This part of the data set records a search for the strain along [100] under uniaxial stress that brings the transverse strain of SiGe (Cm) to −0.48 %, to within 0.09 %, using calculations with Tersoff in LAMMPS. Calculations in this data set can be run only at -3, -1.5, +1.5 and +3 %, and no intermediate settings are available.

A first calculation at −1.5 % returns 0.48 %. The result up to here was too high. Given that a crystal that is stretched in one direction usually shrinks across it, the appropriate next setting was +3 %, and it gave −0.87 %.

According to a linear estimate based on the last two runs, the target is reached at about +1.7 %. The nearest available setting is +1.5 %, where the result is −0.44 %. The result falls within the tolerance around the target −0.48 %, which ended the search after three runs.